# Finding the biaxial strain in the (001) plane that gives Pt (fcc) a set strain normal to the plane

Unnamed-code calculations with r2SCAN guide the search. The target is a strain normal to the plane of −2.374 % for Pt (fcc), within 0.400 %. We vary the biaxial strain in the (001) plane. The runs exist for -3, -1.5, +1.5 and +3 %, and for no other settings.

The search starts at −1.5 %, with a result of 2.233 %.

Our current result is too high. Because a crystal that is stretched in a plane usually gets thinner across it, we choose +3 % next. That run gives −4.588 %.

We draw a straight line through the last two results. It hits the target near +1.5 %. We run at +1.5 %, the closest setting, and get −2.284 %.

We are within the tolerance now, and the search stops after three runs.